Calculations with PBE in SIESTA 5.4.2, done one candidate at a time, are used to find which of 10 crystals of space group R3 has a band gap of 0.994 eV within 0.100 eV. All structures were first relaxed with LDA. The mean atomic mass of each candidate is already known:

| candidate | mean atomic mass (u) |
|---|---|
| NaLiTaVO6 | 35.78 |
| Ga2In2N3F3 | 46.81 |
| Mg2TiGeO6 | 26.51 |
| Li2TaNbO6 | 38.37 |
| Ga2In2Sb3F3 | 79.14 |
| Ga2In2Bi3F3 | 105.30 |
| Ga2In2As3F3 | 65.08 |
| HfTiFe2O6 | 43.40 |
| Sc3GaO6 | 30.06 |
| Ga2In2P3F3 | 51.90 |

Earlier results for crystals of space group R3 show that those with a higher mean atomic mass mostly have a smaller band gap. This guides the choice among the candidates. The search opens with Ga2In2As3F3, whose band gap comes out as 0.000 eV. With the result too low, Ga2In2P3F3 is chosen for its lower mean atomic mass of 51.90 u. It returns 0.000 eV. The value is below the target. A candidate with a lower mean atomic mass, Li2TaNbO6 at 38.37 u, gives 3.502 eV. From a linear estimate the target lies near a mean atomic mass of 48.06 u. Among the candidates left, Ga2In2N3F3 at 46.81 u is closest. It returns 0.940 eV. With this result, the crystal sought has been found, and the search stops after four runs.